At what shear strain between [010] and [001] does Ni3Pd2PtSi3 (Amm2) reach a mean nearest-neighbour distance of 2.363 Å, within 0.001 Å? I worked it out with PBE calculations in VASP. Keep in mind that I can only compute at 0, +1.12, +2.25 and +3.38 %.

First I tried 0 %. That gives 2.374 Å. With the first run placed at one end of the range of settings and its result too high, all remaining candidates lie on a single side. Among them, +2.25 % comes next, and it gives 2.367 Å.

Fitting a straight line to the last two points puts the target near +3.5 %, so I ran the closest available setting, +3.38 %, and got 2.363 Å. This is close enough to 2.363 Å, so no further runs were needed.